# Screening crystals of four elements for a target band gap

This memo reports a search among 15 crystals of four elements for one with a band gap of 6.7 eV, to within 0.3 eV. Candidates are calculated one after another with r2SCAN using the unnamed code. Below are the candidates with their volume per atom, obtained in earlier calculations.

```
candidate,structure,volume per atom (Å³)
InGaZnO4,R3m,11.6
H4CN2O,P-42_1m,9.1
LaRuAsO,P4/nmm,18.2
YbTl2ClO4,P4/mmm,16.2
Rb2NaCrF6,Fm-3m,14.8
Ba2CaTeO6,Fm-3m,14.9
H6C2SO2,Cmcm,9.6
BH12C3N,R3m,8.2
CaAlSiH,P3m1,17.4
KTlS2O8,R32,14.1
HgC2S2N2,C2/m,20.5
La2FeCo2C,Immm,17.9
K2CaC2O6,R-3m,13.7
BaMgAsF,P4/nmm,23.2
BaMgPF,P4/nmm,22.2
```

As earlier results for crystals of four elements show, a larger volume per atom usually means a smaller band gap. Candidates are chosen with this in mind. First up is HgC2S2N2, at 2.6 eV. Next, K2CaC2O6, picked for its smaller volume per atom of 13.7 Å³ because the last value was too low. It returns 5.1 eV. On a linear estimate, the target corresponds to a volume per atom of about 9.3 Å³. Running H4CN2O, the closest remaining candidate at 9.1 Å³, gives 5.6 eV. The value is below target. A smaller volume per atom should help, so BH12C3N (volume per atom 8.2 Å³) was run next and gives 6.8 eV. Since this crystal fits, the search stops after four runs.